## The biaxial strain in the (001) plane at which CdSe (zinc blende) reaches a given mean nearest-neighbour distance

At what biaxial strain in the (001) plane does the mean nearest-neighbour distance of CdSe (zinc blende) come to 2.603 Å, within 0.002 Å? This is answered by calculations with Stillinger-Weber, carried out in LAMMPS 22 Jul 2025. Calculations exist at -1.6, -0.8, 0, +0.8 and +1.6 %. Settings in between were not run.

A first run is made at 0 %. It gives 2.620 Å.

At this point the value is too high. The search continues on the side given by the fact that stretching a crystal usually moves its atoms apart, which leads to -1.6 % and a result of 2.604 Å.

This meets the target of 2.603 Å within the tolerance. The search took two runs in total.